For AlAs (zinc blende), the biaxial strain in the (001) plane giving a band gap of 1.709 eV within 0.010 eV is sought by calculation (r2SCAN, VASP). Settings that can be run are limited to -2.25, -1.5, -0.75 and 0 %.

At 0 % the first run gives 1.805 eV. The starting setting was the end of the available range, and its value was too high. The search can move in one direction only. Next: -1.5 %, giving 1.678 eV. Target bracketed by -1.5 % and 0 %. Run at -0.75 % gives 1.742 eV. Between -1.5 % and -0.75 % there is no further setting, and the target 1.709 eV lies between their results without either being within tolerance. Nearest result: 1.678 eV, from -1.5 %. Estimated crossing by straight line: about -1.14 %.